Target: a density of 10.30 g/cm³ (tolerance 0.04 g/cm³) for Hf2Nb2CrN5 (I4/mmm), to be reached by adjusting the biaxial strain in the (001) plane. Method PBEsol, code VASP. Only the settings -2.4, -1.2, 0, +1.2 and +2.4 % are available for runs.

A first calculation at 0 % yields 10.47 g/cm³.
Stretching a crystal usually lowers its density. With the value too high, +1.2 % is the next setting, and it yields 10.29 g/cm³.
That meets the target of 10.30 g/cm³. Search complete.